The question is which of 14 crystals that contain nitrogen has an elastic constant C12 of 49 GPa, within 6 GPa. The elastic constant C12 is calculated for one candidate at a time with PBEsol in the unnamed plane-wave code. From earlier calculations, the following values of volume per atom are available for the candidates:

| candidate | volume per atom (Å³) |
|---|---|
| AlB5N6 (P3m1) | 6.600 |
| NbW2CN2 (P3m1) | 10.365 |
| Y2ScGaN4 (R3m) | 12.260 |
| Mg2Sc6N (Fm-3m) | 20.577 |
| AlIn5As3N3 (P3m1) | 20.375 |
| Ta2W2CN3 (P3m1) | 10.434 |
| Ti2VCN2 (P3m1) | 9.147 |
| WSiN2 (P3m1) | 10.317 |
| ZrHfN2 (P-6m2) | 11.599 |
| B4PN3 (P-43m) | 7.269 |
| HfTa3CN3 (Pm-3m) | 10.798 |
| AlGa2N3 (I-4m2) | 11.071 |
| YSc2Al2N5 (R-3m) | 10.628 |
| Hg3BN3 (P4/mmm) | 14.132 |

Previous calculations on crystals that contain nitrogen mostly show a lower elastic constant C12 for those with a larger volume per atom. The search was guided accordingly.

1. A first calculation for Y2ScGaN4 yields 139 GPa.
2. Since the value is too high, a larger volume per atom is looked for. AlIn5As3N3 (20.375 Å³) is chosen and gives 57 GPa.
3. The result is above the target. Mg2Sc6N, whose volume per atom is larger (20.577 Å³), is calculated next, and 49 GPa is obtained.

This crystal is therefore the one that was sought, and the search ends after three runs.